Among 11 crystals that contain potassium, one with a band gap of 4.2 eV is sought. The tolerance is 0.3 eV. Candidates are calculated one after another with r2SCAN in VASP. The following table gives the volume per atom of each candidate. The values come from earlier calculations.

```
candidate,volume per atom (Å³)
KSrBr3 (cubic perovskite),41.88
KBr (rock salt),36.08
KNaF2 (R-3m),15.11
KF (zinc blende),25.29
KBr (NiAs type),36.19
KH3O2 (P2_1/c),10.16
K3Br (Cu3Au type),51.09
KH3F4 (R-3c),11.32
KY3F10 (Fm-3m),13.69
KCl (NiAs type),31.14
K3OF (Pm-3m),25.86
```

Within crystals that contain potassium, the band gap is mostly smaller where the volume per atom is larger. This rule from earlier results directs the search.

KY3F10 is calculated first. It gives 7.6 eV.

This result is too high. A crystal with a larger volume per atom is therefore next. This is KBr (rock salt), with a volume per atom of 36.08 Å³. It gives 5.1 eV.

A straight line through the last two results puts the target at a volume per atom of about 44.14 Å³. Among the remaining candidates, KSrBr3 comes nearest, at 41.88 Å³. It gives 4.4 eV.

The tolerance is met. The search ends after three runs.